## Choice of pressure for a target mean nearest-neighbour distance in Co3IrSi3Ge (R3)

I ask at which pressure the mean nearest-neighbour distance of Co3IrSi3Ge (R3) reaches 2.3346 Å, within 0.0009 Å, and answer it with PBEsol calculations in VASP. For this question I am restricted to runs at 0, 2.5, 5, 7.5 and 10 GPa.

At 0 GPa the result is 2.3445 Å.

The value so far is too high. Since pressure usually brings the atoms closer together, I move to 2.5 GPa, which gives 2.3398 Å.

Drawing a straight line through the two latest results, I expect the target at roughly 5.3 GPa. The nearest setting I can use is 5 GPa. It gives 2.3351 Å.

With this value inside the tolerance, the search is complete after three runs.